We want the biaxial strain in its plane at which Ga2SeS (single layer) has a film height of 4.82 Å. A tolerance of 0.01 Å is allowed. The runs use PET-OMAD-S+D3(BJ) in UPET 0.3.1. Only 0, +1, +2 and +3 % can be used as settings.

Starting at +2 % gives 4.79 Å.

Too low. With one point the direction is unclear. A second run at +1 % gives 4.82 Å. That is close enough to 4.82 Å. We stop here.